**Finding a crystal with a set density of states near the Fermi level among films with (100) faces**

Among 8 films with (100) faces, one with a density of states near the Fermi level of 0.73 states/eV per atom is sought. The tolerance is 0.02 states/eV per atom. Calculations use PBEsol in GPAW and cover one candidate per run. Earlier calculations give the mean nearest-neighbour distance for every candidate. The table lists them.

| candidate | crystal structure | film | mean nearest-neighbour distance (Å) |
|---|---|---|---|
| ZrTiSi2(100) | Pmn2_1 | 5.6 Å | 2.487 |
| HfTiSi2Ge2(100) | C2 | 6.5 Å | 2.590 |
| Si2Ge3C(100) | Imm2 | 7.2 Å | 2.157 |
| ScCu2PS2(100) | I4/mmm | 7.3 Å | 2.312 |
| LuNi2B2C(100) | I4/mmm | 5.1 Å | 1.815 |
| Si2GeC(100) | P-4m2 | 15.6 Å | 2.063 |
| W2MoSi6(100) | C2/m | 3.9 Å | 2.501 |
| WMoSi2As2(100) | – | 8 Å, As at the surface | 2.613 |

Among films with (100) faces, a larger mean nearest-neighbour distance mostly goes with a higher density of states near the Fermi level. Earlier results show this. The search uses it as a guide.

1. ZrTiSi2(100) is calculated first. It gives 0.55 states/eV per atom.
2. The value lies below the target. So the next candidate should have a larger mean nearest-neighbour distance. WMoSi2As2(100) is chosen, at 2.613 Å. Its result is 0.72 states/eV per atom.

The condition is fulfilled by this crystal. No further candidates are examined.